AlGa2InO6 (R3): reaching a target minimum direct gap by varying the strain along [0001] under uniaxial stress

Search for AlGa2InO6 (R3): at what strain along [0001] under uniaxial stress is the minimum direct gap equal to 3.40 eV, within 0.01 eV? Each run is an r2SCAN calculation in VASP. Relaxation of the structures was done earlier, with PBEsol. Runs are available only at -3, -1.5, 0, +1.5 and +3 %.

Run 1 at 0 % gives 3.48 eV. The result is too high. One point does not give a direction. So the next run is at -1.5 %, giving 3.55 eV.

A straight line through the last two runs reaches the target at about +1.7 %. The nearest setting available is +1.5 %. It gives 3.40 eV. This meets the target of 3.40 eV. No further runs.